We look for the biaxial strain in the (100) plane that brings the strain normal to the plane of Ti2SnPb3O9 (P4mm) to -1.60 %, within 0.20 %, using PBEsol calculations in VASP 6.6.1. Each candidate setting must come from this list: -2, -1, +1 and +2 %.

We start at -1 % and obtain 0.82 %. So far the result is too high, and physics points the way: a crystal that is stretched in a plane usually gets thinner across it. The search therefore tries +1 % and obtains -0.80 %. Drawing a straight line through the two latest points puts the target near +2.0 %. At +2 %, the nearest setting we can use, the value is -1.56 %. That meets the target of -1.60 % within the tolerance, so no further runs are needed.